Among 13 crystals of three elements, we seek one with a minimum direct gap of 3.0 eV within 0.1 eV. The calculations use PBEsol as implemented in Quantum ESPRESSO, one candidate at a time. For each candidate, the formation energy is known from previous calculations. These values are shown below.

```
candidate  structure  formation energy (eV/atom)
Ga3InO6           R3                     −1.8456
WMoO6           P4mm                     −2.0800
Tl3AsS3          R3m                     −0.2921
AlAgTe2        I-42d                     −0.2825
ScGaSb2         P3m1                     −0.2209
Al2SnO5         Cmcm                     −2.5099
SrMgO2          Pnma                     −2.7312
AlGa3Sb4         R3m                     −0.1232
LiNbS3           R-3                     −1.0358
Si3SnO8          R3m                     −2.3944
GaBN2          P-4m2                     −0.6634
Zn3Cd2Se5        R3m                     −0.5960
Zr3TiO8        P-43m                     −3.4333
```

In earlier results for crystals of three elements, a higher formation energy usually accompanies a smaller minimum direct gap. Candidates are chosen with this in mind. The first candidate is LiNbS3. Its minimum direct gap comes out as 1.1 eV. This falls short of the target. The next candidate has a lower formation energy. We choose SrMgO2, with −2.7312 eV/atom, which yields 3.1 eV. It matches 3.0 eV within the tolerance. The search ends after two runs.